We determine the pressure at which the volume per atom of Sr2HfPbO6 (Fm-3m) reaches 14.707 Å³ to within 0.020 Å³, using MACE-MPA-0 calculations in MACE. No settings other than 0, 1.5, 3 and 4.5 GPa were included in the calculations.

A first run is performed at 0 GPa and gives 14.864 Å³.

The result to date is too high. It is established that pressure lowers the volume per atom, so the search continues with 1.5 GPa, for which a value of 14.713 Å³ is obtained. Agreement with 14.707 Å³ is thus achieved within the tolerance, concluding the search after two runs.